### Finding the share of Cd replaced by Hg at which CdSe (wurtzite) attains a chosen maximum zone-centre vibration frequency

I sought the share of Cd replaced by Hg at which the maximum zone-centre vibration frequency of CdSe (wurtzite) reaches 175 cm⁻¹ within 1 cm⁻¹, using PBEsol calculations in the unnamed plane-wave code. Calculations can be carried out only at the following settings: 0, 25, 50, 75 and 100 %.

I started the search at 25 %, which gave 183 cm⁻¹. The result is too high, but one point cannot show the direction of change, so I added a run at 0 %. This gave 184 cm⁻¹. The value moved away from the target. I therefore reversed direction and ran at 50 %, obtaining 181 cm⁻¹. The result approached the target but did not reach it. Going on to 100 % gave 176 cm⁻¹. The result agrees with the target within the tolerance, and the search was complete after four runs.